Searching crystals of two elements for a given bulk modulus

The task is to find, among 10 crystals of two elements, one with a bulk modulus of 85.9 GPa, within 0.7 GPa. Candidates are calculated one by one with Tersoff in LAMMPS. Each candidate has a known mean nearest-neighbour distance from earlier work. The values are these:

```
candidate    structure  mean nearest-neighbour distance (Å)
Si9Ge5             R3m                                2.378
Si11Ge              C2                                2.356
SiGe              Pmma                                2.382
Si7Ge3             R3m                                2.369
SiGe9              R3m                                2.433
Si3Ge            P-4m2                                2.367
GaAs       zinc blende                                2.448
Si13Ge             R3m                                2.354
SiGe              P3m1                                2.386
ZnO           wurtzite                                1.971
```

Earlier results for crystals of two elements show a trend. Those with a larger mean nearest-neighbour distance mostly have a lower bulk modulus. This guides the choice. The search begins with GaAs, whose bulk modulus is 73.5 GPa. Too low. Next comes a crystal with a smaller mean nearest-neighbour distance, Si7Ge3 (2.369 Å). Result: 90.7 GPa. Linear estimate from the last two results: a mean nearest-neighbour distance of about 2.391 Å. The nearest remaining candidate is SiGe (P3m1) (2.386 Å). Result: 86.2 GPa. That is close enough to 85.9 GPa. This crystal is the answer.